This search goes through 12 crystals that contain zinc to find one with a maximum zone-centre phonon frequency without LO shift of 485.4 cm⁻¹ within 10.0 cm⁻¹. Candidates are calculated one by one using PET-OMat-S in UPET 0.3.1.

From earlier calculations we already know the volume per atom of every candidate. The values are collected here:

| candidate | structure | volume per atom (Å³) |
|---|---|---|
| BaZn2Ga2 | P4/nmm | 22.9 |
| CaZnNiP2 | I-4m2 | 15.9 |
| YZnCu | Imm2 | 19.0 |
| Mg3ZnN | Pm-3m | 15.7 |
| Zn3HgSe2S2 | Pmm2 | 23.4 |
| YZn3C2 | P6/mmm | 13.2 |
| Zn4SnTeSe4 | R3m | 30.2 |
| Na2ZnGeO4 | P-3m1 | 13.9 |
| Zn8Co5 | I-43m | 12.8 |
| ThZn2 | P6/mmm | 21.7 |
| MgZnSe2 | R-3m | 20.2 |
| Zn2AsI | P3m1 | 24.7 |

Within crystals that contain zinc, earlier results link the two properties. Crystals with a larger volume per atom mostly have a lower maximum zone-centre phonon frequency without LO shift, and we pick the next candidate with this in mind. The first candidate is Na2ZnGeO4, and its maximum zone-centre phonon frequency without LO shift comes out as 547.6 cm⁻¹. To bring the result down, we choose CaZnNiP2, whose volume per atom of 15.9 Å³ is larger. Its result is 299.4 cm⁻¹. To bring the result up, we choose Mg3ZnN, whose volume per atom of 15.7 Å³ is smaller. Its result is 488.0 cm⁻¹. This crystal meets the target of 485.4 cm⁻¹ within the tolerance, so we stop after three runs.